**Ga2InN3 (P-3m1): finding the strain along [11-20] under uniaxial stress that gives the wanted transverse strain**

We want the transverse strain of Ga2InN3 (P-3m1) to be −0.237 %, give or take 0.060 %. The setting we change is the strain along [11-20] under uniaxial stress. Each run is a PBE calculation in VASP. Keep the available settings in mind. They are -2, -1, +1 and +2 %, and nothing in between.

Our first setting is +2 %. It gives −0.490 %. With the value too low, we look to what we know: a crystal that is stretched in one direction usually shrinks across it. This points to +1 %, which gives −0.254 %. Good, that is within the tolerance. No more runs are needed.